The biaxial strain in the (001) plane at which ZrHfO4 (Cmmm) attains a given minimum direct gap

A search was made for the biaxial strain in the (001) plane at which the minimum direct gap of ZrHfO4 (Cmmm) equals 3.323 eV to within 0.020 eV, using PBE as implemented in SIESTA 5.4.2. Calculations are available only at -1.5, 0, +1.5 and +3 %, so the search is confined to these settings.

Starting at -1.5 %, the calculation gives 3.587 eV. With the first run placed at one end of the range of settings and its result too high, the remaining candidates all lay on one side, and the following run, at +1.5 %, gave 3.377 eV. The previous step fell short of the target, so the setting was taken further, to +3 %, where the value is 3.289 eV. Although the target of 3.323 eV lies between the values obtained at the neighbouring settings +1.5 % and +3 %, neither value is within the tolerance, so the search found no setting. The nearest result, 3.289 eV, belongs to +3 %, and interpolating along a straight line gives about +2.4 % as the point where the target would be reached.